For AgInTe2 (I-42d), the share of Te replaced by Se was sought at which the lattice parameter c equalled 12.807 Å to within 0.050 Å. All runs used HSE06 in VASP. The calculations could be set up at 0, 25, 50, 75 and 100 % and at no other settings.

Run one was done at 50 % and gave 12.340 Å.
This was too low. With only one run, the direction was not yet known, so a second run was made at 25 %. It gave 12.585 Å.
The last two runs, joined by a straight line, indicated about 2 %. At 0 %, the closest available, the result was 12.829 Å.
The tolerance was met, and the search ended here.